Target volume per atom for Ga4Se3S (P3m1) through adjustment of the biaxial strain in the (0001) plane

This section describes a search: at which biaxial strain in the (0001) plane does the volume per atom of Ga4Se3S (P3m1) come to 22.61 Å³, within 0.06 Å³? The calculations were done with PBE+D3(BJ), using GPAW. For this question the available settings are -3.6, -2.4, -1.2 and 0 %. Intermediate values cannot be run.

At 0 %, the first calculation gives 23.82 Å³. The result so far is too high, and stretching a crystal usually gives it more volume. On that basis the search continues with -2.4 %, which returns 23.04 Å³.

Drawing a straight line through the last two results, we expect the target at about -3.7 %. The nearest setting we can use is -3.6 %, and it gives 22.63 Å³. This meets the target of 22.61 Å³ within the tolerance, so no further runs are needed.